A crystal with a chosen volume per atom among crystals that contain chlorine

For 12 crystals that contain chlorine I look for a volume per atom of 22.9 Å³, allowing 0.6 Å³. The volume per atom is calculated in SevenNet 0.13.0 with SevenNet-0, one candidate after another. Each candidate's mean atomic mass is given below. These values are known before the search starts.

```
candidate            mean atomic mass (u)
Cs2HgPdCl6 (I4/mmm)                 78.55
La2C2BrN4Cl (P-1)                   47.32
Rb2HfI5Cl (I4mm)                   113.26
Mg8As4Br3Cl (R-3m)                  48.08
NaMnCl3 (R-3)                       36.86
PbClF (P4/nmm)                      87.22
CsGaCl3 (Fm-3m)                     61.80
NaCl (rock salt)                    29.22
Cs2ScAgCl6 (Fm-3m)                  63.13
Na2YAuCl6 (Fm-3m)                   54.46
Cu4ICl3 (P-43m)                     60.93
CaClF (P6_3/mmc)                    31.51
```

Earlier results for crystals that contain chlorine show that those with a higher mean atomic mass mostly have a larger volume per atom, and I use this to guide the choice. For La2C2BrN4Cl, the first candidate, the result is 16.8 Å³. Since the result lies below the target, I choose a candidate with a higher mean atomic mass. It is Cs2ScAgCl6 (63.13 u), and the result is 29.9 Å³. From the last two results, a straight line points to a mean atomic mass of about 54.68 u. I take Na2YAuCl6, whose mean atomic mass of 54.46 u is the closest remaining, and get 30.4 Å³. This goes against the rule: Na2YAuCl6 lies further from the target than before. So mean atomic mass alone does not settle the matter, and I continue. Since the result lies above the target, I choose a candidate with a lower mean atomic mass. It is Mg8As4Br3Cl (48.08 u), and the result is 22.7 Å³. This crystal fits 22.9 Å³, and it ends the search after four runs.